### Following the lattice parameter c of LaIr3 (R-3m) as the pressure changes, up to the target value

Here the task is to find which pressure gives LaIr3 (R-3m) a lattice parameter c of 26.29 Å, within 0.03 Å, and r2SCAN calculations in VASP 6.6.1 do the work. Keep in mind, though, that runs are possible at 0, 4, 8, 12 and 16 GPa and nowhere in between.

Beginning at 0 GPa, the result is 26.59 Å.

What we have so far is too high. Physics helps here: pressure usually shortens the lattice parameters. Following that, the next setting is 8 GPa, and it gives 26.29 Å. That is close enough, and with two runs made the search is finished.